# Looking through films with (11-20) faces for a set surface energy

Among 10 films with (11-20) faces, we look for a surface energy of 2.882 J/m², within 0.080 J/m². Calculations with PET-MAD-S 1.6 in UPET handle one candidate at a time. Previous work has computed the mean nearest-neighbour distance for each candidate. The table collects these values.

| candidate | crystal structure | film | mean nearest-neighbour distance (Å) |
|---|---|---|---|
| TaInS2(11-20) | P-6m2 | 8.3 Å | 2.513 |
| Pb3SeS2(11-20) | P-3m1 | 4.3 Å | 2.726 |
| Zr2CS(11-20) | P6_3/mmc | 8.5 Å | 2.340 |
| GaIn4Sb2P3(11-20) | R3m | 6.4 Å | 2.551 |
| VMoN2(11-20) | P-6m2 | 7.1 Å | 2.033 |
| In2AsP(11-20) | R3m | 8.4 Å | 2.554 |
| SiC2(11-20) | P-3m1 | 5.8 Å | 1.570 |
| MgCdTeS(11-20) | P3m1 | 6.5 Å | 2.508 |
| MgZnSeS(11-20) | P3m1 | 12.1 Å | 2.379 |
| MoSiC2(11-20) | P3m1 | 9.4 Å | 1.889 |

In earlier results for films with (11-20) faces, those with a larger mean nearest-neighbour distance mostly had a lower surface energy. This rule shapes which candidate comes next.

The first calculation is for Zr2CS(11-20). It yields 2.301 J/m².

The result falls short. We turn to a crystal with a smaller mean nearest-neighbour distance: VMoN2(11-20), at 2.033 Å. Its result is 2.901 J/m².

It lies within the tolerance, so this is the crystal that was sought. The search took two runs.